Using revPBE in SIESTA, we calculate the transverse speed of sound of 8 crystals that contain niobium one by one until one reaches 2.1 km/s within 0.1 km/s. Each candidate already has a calculated mean nearest-neighbour distance, shown in the table.

| candidate | structure | mean nearest-neighbour distance (Å) |
|---|---|---|
| NbW | Cmmm | 2.8122 |
| TaNb | CsCl type | 2.8842 |
| TiNbC2 | P4/mmm | 2.2113 |
| TaNb | Cmmm | 2.8831 |
| NbSF2 | P4/mmm | 2.1372 |
| NbC | rock salt | 2.2503 |
| NbRh3 | Cu3Au type | 2.7653 |
| NbIr3 | Cu3Au type | 2.7811 |

The choice follows a trend in earlier results for crystals that contain niobium: a larger mean nearest-neighbour distance usually comes with a lower transverse speed of sound.

1. NbC comes first and gives 5.1 km/s.
2. The result exceeds the target. We therefore pick TaNb (CsCl type), whose mean nearest-neighbour distance is larger at 2.8842 Å, and obtain 2.0 km/s.

The search ends with TaNb (CsCl type), at 2.0 km/s, after two runs.